Searching sheets that contain chlorine for a wanted energy above the bulk

The question is which of 11 sheets that contain chlorine has an energy above the bulk of 0.43 J/m², within 0.01 J/m². The energy above the bulk is calculated for one candidate at a time with PBE+D3(BJ) in VASP 6.6.1. Below, the candidates are listed with their layer spacing, taken from earlier calculations.

| candidate | form | layer spacing (Å) |
|---|---|---|
| HfSbCl | 3 layers | 7.5678 |
| ScCuAsCl | 3 layers | 7.0108 |
| GaTeCl | 3 layers | 7.1878 |
| TaAsCl | 2 layers | 6.9644 |
| ZrCl | 3 layers | 8.8623 |
| CdCl2 | 3 layers | 5.8792 |
| ScCl3 | 3 layers | 5.9087 |
| Mg2ZnCl6 | 2 layers | 5.8941 |
| YCl | 2 layers | 9.3548 |
| HfCdCl6 | 2 layers | 5.9269 |
| AuBiAsCl | 4 layers | 7.8059 |

The choice is guided by earlier results for sheets that contain chlorine. In these, crystals with a larger layer spacing mostly also have a higher energy above the bulk.

1. I start with CdCl2, which gives 0.20 J/m².
2. Since the value is too low, a larger layer spacing is needed. HfSbCl has 7.5678 Å and gives 0.43 J/m².

This is the crystal that was looked for, so the search ends here.